# Which of the crystals of space group P4mm comes closest to the wanted shear modulus

Which of 10 crystals of space group P4mm has a shear modulus of 33 GPa, within 3 GPa? The shear modulus is calculated with PBE in CP2K, one candidate at a time. The table lists the mean nearest-neighbour distance of each candidate, taken from earlier calculations.

```
candidate   mean nearest-neighbour distance (Å)
ReMoO6                                    1.829
BaPd2AsP                                  2.669
CsTlBrCl                                  3.230
NiPtSiGe                                  2.484
La2AsClF2                                 2.707
TiAlCoAg                                  2.579
BaHfFe2Si2                                2.530
BaCa2AsP                                  2.873
NiPtRu2                                   2.631
Ba2TiPbO6                                 2.168
```

The choice is guided by earlier results for crystals of space group P4mm. In these, a larger mean nearest-neighbour distance mostly accompanies a lower shear modulus.

The first candidate is BaHfFe2Si2. Its shear modulus comes out as 39 GPa. Since the value is too high, the search moves to a larger mean nearest-neighbour distance. TiAlCoAg, with 2.579 Å, gives 49 GPa. Contrary to the expected tendency, TiAlCoAg lies further from the target than before. The mean nearest-neighbour distance alone does not decide the outcome, and the search goes on. To bring the value down, a candidate with a larger mean nearest-neighbour distance is taken: La2AsClF2, at 2.707 Å. The result is 31 GPa. The target was 33 GPa. This crystal meets it within the tolerance, so the search stops here.